Matching a target bulk modulus within crystals of space group P4/mmm

The question is which of 14 crystals of space group P4/mmm reaches a bulk modulus of 96.6 GPa within 9.0 GPa. Each candidate gets its own PBEsol calculation in VASP.

From earlier calculations I already have the mean nearest-neighbour distance for every candidate, listed below.

```
candidate  mean nearest-neighbour distance (Å)
CuIr2                                   2.4505
CsKI2                                   3.6960
Y2SeS                                   2.7894
TaNb2Mo3                                2.7652
Al2CoPt                                 2.5207
Ta3Ru2W                                 2.7220
K2ICl                                   3.3522
Nb2Cu                                   2.5744
Sc3AlCu2                                2.7931
SrHf2PbO6                               2.2160
ZrGeN2                                  2.2667
Sr2ZrSnO6                               2.2115
CaMgS2                                  2.7188
LaPb2Bi                                 3.4039
```

I rely on a trend seen in earlier results for crystals of space group P4/mmm: those with a larger mean nearest-neighbour distance mostly have a lower bulk modulus. Starting with ZrGeN2, I obtain a bulk modulus of 198.6 GPa. That is too high, so I take a crystal with a larger mean nearest-neighbour distance: Sc3AlCu2, with 2.7931 Å. It gives 91.0 GPa. The result is close enough to 96.6 GPa, which makes this the crystal I was after.